# Crystals that contain vanadium screened for a given effective electron mass

This search looked among 11 crystals that contain vanadium for one with an effective electron mass of 3.375 mₑ, within 0.100 mₑ, calculating one candidate after another with r2SCAN in VASP. The table below lists the band gap of each candidate, taken from earlier calculations.

\begin{tabular}{lrr}
\hline
candidate & structure & band gap (eV) \\
\hline
MgVSbO6 & Cm & 2.1 \\
VInO4 & Cmmm & 0.9 \\
Cs2LiVS4 & Fddd & 1.9 \\
LuVSe4 & I4\_1/amd & 0.5 \\
VSn3O8 & Immm & 1.0 \\
V2GaBiO8 & P-1 & 2.2 \\
VCu3Se3S & R3m & 1.0 \\
VBO4 & I-4 & 3.3 \\
V2Zn2O7 & C2/m & 2.3 \\
V2WO8 & Cmm2 & 1.3 \\
Sc2TaVO8 & I-4 & 2.8 \\
\hline
\end{tabular}

Among crystals that contain vanadium, earlier results had shown that the effective electron mass was mostly larger where the band gap was larger. The candidates were picked with this in mind. For VInO4, the first candidate, the effective electron mass came out as 0.948 mₑ. This was too low, so a crystal with a larger band gap came next: Sc2TaVO8, whose band gap was 2.8 eV. It gave 3.400 mₑ. The crystal sought had been found, after two runs.